The target is a minimum direct gap of 0.575 eV for GaIn5P6 (P-4m2), within 0.005 eV, and the setting to be found is the strain along [001] under uniaxial stress. All runs use PBEsol in VASP 6.6.1. The available settings are limited to -1, 0, +1 and +2 %, and no runs are possible between or beyond them.

We start at +1 %, which gives 0.613 eV. That is above the target, but one point does not tell which way to go. A run at +2 % gives 0.573 eV. With this result inside the tolerance, the search for 0.575 eV is complete after two runs. If one interpolates between the runs, the 0.575 eV mark would be hit at roughly +1.95 %.